### Setting the mean nearest-neighbour distance of SiC7 (P-43m) through the biaxial strain in the (001) plane

At which biaxial strain in the (001) plane does the mean nearest-neighbour distance of SiC7 (P-43m) reach 1.6713 Å, within 0.0010 Å? Answered by non-SCC DFTB+LJ calculations in DFTB+. Only -1, 0, +1 and +2 % are available as settings.

Beginning at 0 %: 1.6629 Å. The result so far is too low, and stretching a crystal usually moves its atoms apart. +2 % is therefore next and gives 1.6790 Å. A straight line through the last two results points to about +1.0 %. +1 % is the nearest setting and gives 1.6708 Å. The target of 1.6713 Å is met within tolerance, so the search stops here.